**Searching crystals that contain germanium for a target maximum zone-centre phonon frequency without LO shift**

We look for a crystal with a maximum zone-centre phonon frequency without LO shift of 456 cm⁻¹, give or take 20 cm⁻¹, among 10 crystals that contain germanium. Each candidate is calculated in turn with MACE-MPA-0 in MACE 0.3.16. We start from results that are already available. Earlier calculations give the following values of mean nearest-neighbour distance for the candidates.

| candidate | structure | mean nearest-neighbour distance (Å) |
|---|---|---|
| SiGeS4 | P2_1 | 2.166 |
| CaAlGe | P-6m2 | 2.732 |
| AlInSiGeO7 | P1 | 1.745 |
| SiGeSn4O8 | P3m1 | 1.952 |
| GeSnPb2 | P-4m2 | 2.815 |
| GeSn6C | Pm | 2.457 |
| NbGe2 | Fddd | 2.679 |
| ZrHfGeO6 | P3m1 | 2.107 |
| Pd4SiGe | P-6m2 | 2.569 |
| Zr4GeO10 | I4/mmm | 2.206 |

In crystals that contain germanium, as earlier results show, the maximum zone-centre phonon frequency without LO shift mostly decreases as the mean nearest-neighbour distance becomes larger. This served as our guide in the search. The first candidate is ZrHfGeO6, and its maximum zone-centre phonon frequency without LO shift comes out as 584 cm⁻¹. To bring the value down, we take Zr4GeO10, which has a larger mean nearest-neighbour distance (2.206 Å). This gives 650 cm⁻¹. Against expectation, Zr4GeO10 took us further from the target. The mean nearest-neighbour distance is clearly not the only factor, so we keep searching. Since the value is too high, the next choice is Pd4SiGe, with a larger mean nearest-neighbour distance of 2.569 Å. Its result is 265 cm⁻¹. A straight-line estimate through the latest two results gives a mean nearest-neighbour distance of about 2.389 Å. Of the candidates not yet calculated, GeSn6C lies nearest, at 2.457 Å, and yields 463 cm⁻¹. This crystal is the one the search was after. Finding it took four runs in total.